Target: a minimum direct gap of 1.466 eV for PbTe (rock salt), within 0.005 eV. Variable: pressure. Method: B3PW91 in PySCF. Before these calculations, all structures had been relaxed with PBEsol. The available settings are limited to 0, 0.5, 1, 1.5 and 2 GPa.

First run, at 0 GPa: 1.554 eV.

Run one sat at the edge of the available settings and came out too high. With one side left to search, 0.5 GPa is next. Result: 1.530 eV.

A straight line through the last two runs reaches the target at about 1.83 GPa. The nearest available setting, 2 GPa, gives 1.463 eV.

This meets the target of 1.466 eV within tolerance, so no further runs are needed.